This section asks which of 10 crystals of space group P2_1/m reaches a shear modulus of 6 GPa, to within 1 GPa. Candidates are calculated one by one with SevenNet-0 in SevenNet 0.13.0.

Earlier calculations provide the mean nearest-neighbour distance of the candidates. The following table summarises them.

| candidate | mean nearest-neighbour distance (Å) |
|---|---|
| Zr2TiN3 | 2.213 |
| PdPt3Si4 | 2.446 |
| BaSrI2F2 | 2.748 |
| CoNi2PtSi4 | 2.326 |
| HfTiCu3 | 2.609 |
| Pd2SiGe | 2.486 |
| NiPdSiGe | 2.392 |
| Pt2SiGe | 2.452 |
| Ni2SiGe | 2.330 |
| PdPtSiGe | 2.469 |

The choice of candidates rests on earlier results for crystals of space group P2_1/m. In these, the shear modulus is mostly lower where the mean nearest-neighbour distance is larger.

1. The first candidate, Pt2SiGe, gives 12 GPa.
2. Since the result is too high, Pd2SiGe is chosen next for its larger mean nearest-neighbour distance of 2.486 Å. It yields 21 GPa.
3. With Pd2SiGe, the search moved away from the target despite the rule of thumb. The mean nearest-neighbour distance is only part of the picture. Since the result lies above the target, a crystal with a larger mean nearest-neighbour distance is taken next: HfTiCu3, at 2.609 Å, which gives 26 GPa.
4. Contrary to expectation, HfTiCu3 lies further from the target. This shows that the mean nearest-neighbour distance alone does not decide the outcome. Since the result is too high, BaSrI2F2 is chosen next for its larger mean nearest-neighbour distance of 2.748 Å. It yields 6 GPa.

The target was 6 GPa, and this result lies within the tolerance. This crystal is therefore the one that was sought.